Using VASP with PBEsol, runs for Cu3Ag3Sn2 (Pmm2) at different values of biaxial strain in the (100) plane are made until the mean nearest-neighbour distance comes within 0.001 Å of 2.729 Å. Of all possible settings, only -1.5, -1, -0.5 and 0 % can be used in a run.

Starting point 0 % yields 2.732 Å.

Because stretching a crystal usually moves its atoms apart, a value that is too high means stepping toward −0.5 %. Result: 2.729 Å. That is within tolerance, so the search stops here.